Dependence of the band gap of Pb2SeS (R-3m) on strain along [1-100] under uniaxial stress

The target is a band gap of 0.342 eV for Pb2SeS (R-3m), to within 0.010 eV. The setting varied is strain along [1-100] under uniaxial stress, and each run uses PBE in CP2K 2026.2. Calculations are available only at the following settings: -1.5, -1, -0.5 and 0 %.

The search begins at −1.5 %, with a result of 0.204 eV. Too low a value at the very first setting, which lies at one end of the range, leaves settings on one side only. Of these, −0.5 % is tried next and gives 0.310 eV. Drawing a straight line through the two latest results puts the target near −0.20 %. At 0 %, the nearest setting, the result is 0.362 eV. Between −0.5 % and 0 %, which are neighbours among the available settings, the result passes through 0.342 eV, yet neither run lands within the tolerance. The search ends with 0 % as the closest, at 0.362 eV. Interpolating linearly gives about −0.19 %.